### Dependence of the lattice parameter c of Sr2TiMnO6 (P4/mmm) on pressure

Target: a lattice parameter c of 7.6902 Å ± 0.0080 Å for Sr2TiMnO6 (P4/mmm). Parameter varied: pressure. Method: PBE, SIESTA. No setting other than 0, 4, 8 and 12 GPa can be used in the runs.

First setting: 0 GPa. Result: 7.7417 Å.
At this stage the result is too high, and pressure usually shortens the lattice parameters. Setting 4 GPa is therefore run next. It gives 7.6866 Å.
The result agrees with the target of 7.6902 Å to within the tolerance, so the search is complete after two runs.
Interpolated between neighbouring runs, exactly 7.6902 Å falls at about 3.74 GPa.